## The mean nearest-neighbour distance of ReMoS4 (single layer) as a function of share of S replaced by Se

For ReMoS4 (single layer), we seek the share of S replaced by Se at which the mean nearest-neighbour distance comes to 2.422 Å within 0.006 Å, using PBEsol calculations in VASP. Calculations are available only at 0, 12.5, 50, 75 and 100 %, so the answer must be chosen from these settings.

A first calculation at 12.5 % yields 2.385 Å. The result lies below the target, but one run cannot tell which way the setting should move. A run at 75 % gives 2.455 Å. A linear estimate from the last two results puts the target at about 46 %, so the run is made at 50 %, the closest setting available, and gives 2.418 Å. The result is within the tolerance, which ends the search after three runs.